# Adjustment of biaxial strain in the (0001) plane to reach the required in-plane stress of Al4Te2SeS (P3m1)

For Al4Te2SeS (P3m1), the biaxial strain in the (0001) plane was sought at which the in-plane stress equalled -1.6 GPa to within 0.2 GPa. All runs used PET-OMat-S+D3(BJ) in UPET 0.3.1. Runs were restricted to -1.6, -0.8, +0.8 and +1.6 %.

A first calculation at +1.6 % returned 1.5 GPa. It was known that more stretching needs more tensile stress. As the current value was too high, the search moved to +0.8 %, which gave 0.8 GPa. By linear estimate from the two latest runs, the target lay near -1.94 %. The next run used -1.6 % and gave -1.6 GPa. The tolerance was met, and the search ended here.

All runs from the steps above were collected in the table below, earliest first.

| strain (%) | in-plane stress (GPa) |
|---|---|
| 1.6 | 1.5 |
| 0.8 | 0.8 |
| -1.6 | -1.6 |